**Choice of biaxial strain in the (001) plane to reach a specified in-plane stress for InSb (I-4m2)**

For InSb (I-4m2), the biaxial strain in the (001) plane is sought at which the in-plane stress equals −1.3 GPa within 0.1 GPa. The search uses PBEsol as implemented in VASP 6.6.1. Only the settings -1, -0.5, +0.5 and +1 % are available for these runs.

A first calculation at +0.5 % returns 0.5 GPa.

It is known that more stretching needs more tensile stress. With the present value too high, the search therefore moves to −0.5 %, which returns −0.6 GPa.

On a linear estimate from the two most recent runs, the target lies near −1.14 %. A run at −1 %, the nearest available setting, gives −1.2 GPa.

This falls within tolerance, so the search is complete after three runs.